# Locating a target volume per atom within a set of crystals that contain dysprosium

Among 11 crystals that contain dysprosium, we searched for one with a volume per atom of 19.67 Å³, within 0.60 Å³, calculating one candidate at a time with VASP 6.6.1 at the PBE+U level.

Each candidate's mean atomic mass, known in advance, is listed below.

```
candidate    structure  mean atomic mass (u)
BaDyFe4O7         P2_1                 48.86
Sr3DyMn2O8        Amm2                 47.37
LaDyFe2O6       Pmc2_1                 50.91
Eu3Dy2Rh3     P6_3/mcm                136.20
Eu4DyCd24        I-43m                119.59
EuDy2O4           Pnma                 77.28
DyMn4Cu3O12       Im-3                 38.24
DyMn4Co3O12       Im-3                 37.55
DyCrO3            Pnma                 52.50
GdDyPt            Pnma                171.61
EuDyRh2As4        Immm                102.50
```

The choice among the candidates is guided by earlier results for crystals that contain dysprosium, in which a higher mean atomic mass mostly came with a larger volume per atom.

A first calculation for LaDyFe2O6 gives 12.03 Å³.

Since the result falls short of the target, we moved to a higher mean atomic mass and calculated EuDyRh2As4 (102.50 u), obtaining 20.05 Å³.

Since this lies within the tolerance, this crystal is the one that was looked for, and two runs were needed in all.